Calculations with PET-OMAD-S in UPET are used to find which of 9 crystals that contain nitrogen has a transverse speed of sound of 5.358 km/s to within 0.070 km/s, treating one candidate at a time.

The volume per atom of each candidate is known from earlier calculations and is listed below.

| candidate | structure | volume per atom (Å³) |
|---|---|---|
| ZrHfTi2N4 | Cmmm | 10.547 |
| Si3Sn3N8 | R3 | 12.162 |
| Zr2Ti2NbN5 | Immm | 10.588 |
| TiVCN | P4/mmm | 9.100 |
| Al2GaN3 | P3m1 | 10.790 |
| Y2Sc2InN5 | C2/m | 12.703 |
| BaSr3Br2N2 | Pm | 24.953 |
| GaIn2N3 | P-3m1 | 11.533 |
| HfTaV2N4 | P3m1 | 9.636 |

In earlier results for crystals that contain nitrogen, the volumes per atom and transverse speeds of sound mostly move in opposite directions: a larger volume per atom goes with a lower transverse speed of sound. The search draws on this.

For GaIn2N3, the first candidate, the result is 3.335 km/s. As the value is too low, a candidate with a smaller volume per atom is selected, namely TiVCN, with 9.100 Å³. Its result is 5.380 km/s. With this result inside the tolerance, the search identifies this crystal as the one sought.